# Searching among crystals of space group R-3 for a target maximum zone-centre phonon frequency without LO shift

We have 11 crystals of space group R-3 and want one with a maximum zone-centre phonon frequency without LO shift of 545 cm⁻¹, give or take 20 cm⁻¹. The maximum zone-centre phonon frequency without LO shift is calculated with PBEsol, using the unnamed plane-wave code, for one crystal at a time.

Earlier calculations provide the mean nearest-neighbour distance for all candidates, listed here.

| candidate | mean nearest-neighbour distance (Å) |
|---|---|
| PdSnH6 | 1.703 |
| Y2ZnNiO6 | 1.952 |
| RbPF6 | 1.798 |
| RbAsF6 | 1.909 |
| RbSbF6 | 2.042 |
| RbBiF6 | 2.136 |
| La2O3 | 2.371 |
| PdSnCl6 | 2.436 |
| MgGeS3 | 2.411 |
| KTaO3 | 2.074 |
| Ba2ScBiO6 | 2.230 |

We can use what is known about crystals of space group R-3. In earlier results, those with a larger mean nearest-neighbour distance mostly had a lower maximum zone-centre phonon frequency without LO shift, and we choose the next candidate accordingly. The first candidate is PdSnH6, and its maximum zone-centre phonon frequency without LO shift comes out as 1741 cm⁻¹. The result is above the target, so the next candidate should have a larger mean nearest-neighbour distance. We take PdSnCl6, whose mean nearest-neighbour distance is 2.436 Å, and get 260 cm⁻¹. Fitting a straight line through the last two points, we aim for a mean nearest-neighbour distance of about 2.295 Å. That leads us to Ba2ScBiO6 (2.230 Å), which gives 698 cm⁻¹. A linear estimate from the last two results points to a mean nearest-neighbour distance near 2.302 Å. The closest remaining candidate is La2O3 (2.371 Å), which gives 537 cm⁻¹. So this crystal fits the target within the tolerance, and we stop here.